On the biaxial strain in the (0001) plane required for a given strain normal to the plane of ZnBeO2 (P3m1)

The question is at which biaxial strain in the (0001) plane the strain normal to the plane of ZnBeO2 (P3m1) reaches -0.79 %, within 0.08 %. I approached it with PBE calculations in VASP. Calculations can only be run at the following settings: -1.5, -0.75, +0.75 and +1.5 %.

At +0.75 %, the calculation gives -0.39 %.

Because a crystal that is stretched in a plane usually gets thinner across it, and the current value is too high, the appropriate next step is +1.5 %. The run there gives -0.78 %.

The result is within the tolerance, which ends the search after two runs.